### Search for a specific effective hole mass among crystals of space group Pc

Among 13 crystals of space group Pc, I looked for one with an effective hole mass of 0.80 mₑ (within 0.03 mₑ), calculating candidates one by one with r2SCAN in VASP 6.6.1.

From earlier calculations, the minimum direct gap is already available for all candidates:

\begin{tabular}{lr}
\hline
candidate & minimum direct gap (eV) \\
\hline
Li2MgSnS4 & 3.1 \\
AlGaCu2Te4 & 0.9 \\
HfTiS4 & 0.9 \\
Mg2SiGeN4 & 4.3 \\
Zn2SiGeP4 & 1.6 \\
Li2ZnSnS4 & 2.8 \\
Na2AlGaTe4 & 2.2 \\
Li2AlGaTe4 & 2.2 \\
AlGaAg2Te4 & 1.0 \\
Zn2SiGeAs4 & 1.1 \\
Zn2SiGeSb4 & 0.4 \\
ZrSnS4 & 1.0 \\
AlIn3N4 & 0.8 \\
\hline
\end{tabular}

The choice of the next candidate is guided by earlier results for crystals of space group Pc, in which a larger minimum direct gap mostly coincided with a larger effective hole mass.

The calculation for Na2AlGaTe4, the first candidate, gives 0.48 mₑ. That is too low, so the next candidate should have a larger minimum direct gap: Li2MgSnS4, at 3.1 eV. It gave 0.84 mₑ. Draw a straight line through the last two points. It reaches the target at a minimum direct gap of roughly 3.0 eV. Li2ZnSnS4, at 2.8 eV, is the closest match left. It gives 0.80 mₑ. This crystal is therefore the one that was sought.